A screen of crystals that contain niobium for a desired density

The question addressed here is which of 10 crystals that contain niobium has a density of 10.509 g/cm³, within 0.300 g/cm³. The density is calculated with PBEsol in the unnamed plane-wave code for one candidate at a time. Each candidate's mean atomic mass is available beforehand and is given in the following table.

```
candidate         mean atomic mass (u)
LuNb4AgO12 (P-1)                 47.03
TiNbCu (P4/nmm)                  68.11
TaNbN2 (Cmc2_1)                  75.47
TaNbRu2 (P4/mmm)                119.00
NbAg4 (I4/m)                    104.88
TiNb2VSe8 (Cm)                   76.37
Nb6AlIr (Pm-3)                   97.08
NbO2 (I4/mmm)                    41.63
Nb2O5 (P2/m)                     37.97
NbNiGe (P6_3mc)                  74.74
```

Previous results for crystals that contain niobium suggest a common trend: where the mean atomic mass is higher, the density is mostly higher as well, and the search draws on this.

Starting with TaNbRu2, the calculation gives a density of 12.694 g/cm³. With the value too high, the next choice is NbAg4, which has a lower mean atomic mass of 104.88 u and gives 10.405 g/cm³. This is accordingly the crystal that the search set out to find.